Using ABINIT with PBEsol, runs at several settings were made to find the strain along [001] under uniaxial stress at which the band gap of AlInP2 (P-4m2) is 1.42 eV, within 0.01 eV. Only the settings -1, 0, +1 and +2 % were available for the runs.

A first run was made at 0 % and gave 1.50 eV.
As the value so far is too high and one run gives no direction, a second calculation at -1 % was carried out, with the result 1.54 eV.
According to a straight line through the last two points, the target lies at about +2.0 %. The nearest setting that can be used is +2 %, which gives 1.42 eV.
This is close enough to the target of 1.42 eV, so the search ended after three runs.